We want the pressure at which TaWMo2Si8 (Cmm2) has a lattice parameter c of 9.063 Å, give or take 0.004 Å, and find it with PBEsol in GPAW. The runs are restricted to 0, 1.5, 3 and 6 GPa. No other settings can be used.

The first run, at 6 GPa, gives 9.002 Å. The value so far is too low. Since pressure usually shortens the lattice parameters, the next run moves to 3 GPa, which gives 9.043 Å. On a straight line through the two most recent points, the target would be met at about 1.5 GPa. The closest available setting, 1.5 GPa, gives 9.065 Å. That is close enough to the target of 9.063 Å, and the search stops after three runs.